## Finding a chosen maximum gap near the Fermi level in one of the gallium-doped crystals that contain silicon

The task is to find a crystal with a maximum gap near the Fermi level of 0.423 eV, within 0.090 eV, among 9 gallium-doped crystals that contain silicon. Calculations run one by one with PBEsol in VASP 6.6.1. For each candidate, the change in volume per atom is already known from earlier calculations. The values are:

\begin{tabular}{lrrr}
\hline
candidate & crystal structure & defect & change in volume (\%) \\
\hline
Zn2SiO4 & I-42d & Ga-doped, cell of 28 atoms & 2.19 \\
SiSnC2 & P3m1 & Ga-doped, cell of 32 atoms & 0.86 \\
Si7Ge & P-43m & Ga-doped, cell of 32 atoms & 0.01 \\
SiGe5N8 & F-43m & Ga-doped, cell of 28 atoms & 0.77 \\
Si4GeC5 & I-4 & Ga-doped, cell of 40 atoms & 0.22 \\
Si & diamond & Ga-doped, cell of 54 atoms & 0.22 \\
Mg2SiGeN4 & P2\_1 & Ga-doped, cell of 32 atoms & 1.95 \\
BaSi2 & Pnma & Ga-doped, cell of 24 atoms & -0.22 \\
Si9Ge & R3m & Ga-doped, cell of 40 atoms & 0.30 \\
\hline
\end{tabular}

Known trend for gallium-doped crystals that contain silicon: change in volume per atom and maximum gap near the Fermi level mostly rise together. The choice of candidates follows this. Ga-doped SiGe5N8 is calculated first. It gives 1.951 eV. Too high. So the next pick has a smaller change in volume per atom. Ga-doped BaSi2, with −0.22 %, gives 0.394 eV. This crystal fits. The search is complete after two runs.